r2SCAN+D3(BJ) calculations in VASP are used to find the biaxial strain in the (100) plane at which Mo4Se3S5 (Cm) has an effective hole mass of 0.88 mₑ, to within 0.01 mₑ. Only the settings -3.6, -2.4, -1.2 and 0 % are open for runs.

At 0 % the calculation gives 0.81 mₑ.
The first run used a setting at one end of the available range, and its value came out too low. Only settings on one side remain, so the next run uses −2.4 %. It gives 0.97 mₑ.
From a linear estimate, the target lies at about −1.0 %. Running the nearest setting, −1.2 %: 0.88 mₑ.
This is within the tolerance, so the search ends.